The strain along the line at right angles to a shortest lattice vector under uniaxial stress needed for a given band gap of InS (single layer)

The aim is a band gap of 2.70 eV for InS (single layer), within 0.01 eV, by changing the strain along the line at right angles to a shortest lattice vector under uniaxial stress. Each setting was calculated with HSE06@PBE, using GPAW 26.7.0. The structures were not relaxed with the same method. That step had been done with PBEsol beforehand. One thing to be aware of is that the setting cannot be varied freely. Runs are possible at -1.5, -0.75, 0, +0.75 and +1.5 % and at no other values.

At 0 %, the starting point, the result is 2.81 eV. That lies above the target, and from one run there is no way to know the right direction. So I checked -1.5 %, and it gives 2.89 eV. From the last two runs, a linear estimate gives about +2.06 %. Taking the nearest available setting, +1.5 %, the result is 2.70 eV. That is close enough to 2.70 eV, so no further runs were needed.